### Strain along [001] under uniaxial stress needed to reach a target volume per atom for ZrGeTe (P4/nmm)

Using the unnamed code with PBE+D3(BJ), we look for the strain along [001] under uniaxial stress at which the volume per atom of ZrGeTe (P4/nmm) comes to 21.164 Å³, to within 0.020 Å³. At settings other than -2.4, -1.2, 0, +1.2 and +2.4 %, no runs can be done.

With −1.2 % as the starting point, the value is 20.956 Å³. So far the result is too low. Because stretching a crystal usually gives it more volume, the search turns to +1.2 %. The run there gives 21.152 Å³. The target of 21.164 Å³ is met within the tolerance, and the search is complete after two runs.